The search covers 11 crystals that contain zirconium. Goal: a mean nearest-neighbour distance of 2.17 Å, within 0.02 Å. Each candidate is run separately with SevenNet-0 in SevenNet. The mean atomic mass is already known for every candidate:

<table>
<tr><th>candidate</th><th>structure</th><th>mean atomic mass (u)</th></tr>
<tr><td>ZrTi2N3</td><td>P-3m1</td><td>38.16</td></tr>
<tr><td>BaSrZrNbO6</td><td>P4mm</td><td>50.51</td></tr>
<tr><td>SrZrN2</td><td>R-3m</td><td>51.71</td></tr>
<tr><td>Ba2ZrHfO6</td><td>P4/mmm</td><td>64.04</td></tr>
<tr><td>ZrSnPb2O6</td><td>R3m</td><td>72.03</td></tr>
<tr><td>Mg2ZrSiO6</td><td>R3</td><td>26.39</td></tr>
<tr><td>SrZrS2F2</td><td>P4mm</td><td>46.83</td></tr>
<tr><td>BaCaZrTiO6</td><td>F-43m</td><td>41.25</td></tr>
<tr><td>Y2Zr3Al3</td><td>Amm2</td><td>66.55</td></tr>
<tr><td>Zr3SiO8</td><td>Pmmm</td><td>35.81</td></tr>
<tr><td>Mg2ZrHfO6</td><td>I4/m</td><td>41.43</td></tr>
</table>

In earlier results on crystals that contain zirconium, mean atomic masses and mean nearest-neighbour distances mostly rise together: a higher mean atomic mass, a larger mean nearest-neighbour distance. That guides the choice.

To begin, Mg2ZrSiO6 was calculated. It gives 1.90 Å. The last result is below the target, so the search moves to a higher mean atomic mass. BaCaZrTiO6, with 41.25 u, gives 2.17 Å. This is the crystal that was looked for.